Tuning the lattice parameter a of MgZn2CdO4 (Pm) by share of O replaced by N

To find the share of O replaced by N at which MgZn2CdO4 (Pm) had a lattice parameter a of 5.4675 Å, within 0.0070 Å, a series of PBEsol calculations was run in VASP. Only the settings 0, 6.25, 12.5 and 25 % were available for the runs.

At 0 %, the first run gave 5.3316 Å. At the outermost setting the value was too low. This left the settings on one side only, and of these 6.25 % was taken next. It gave 5.3635 Å. Drawing a straight line through the last two results placed the target near 26.6 %. The closest setting available was 25 %, and it gave 5.4661 Å. This met the target within the tolerance, which concluded the search.

For reference, the runs were gathered in the following table in chronological order.

```
share replaced (%)   a (Å)
0                   5.3316
6.25                5.3635
25                  5.4661
```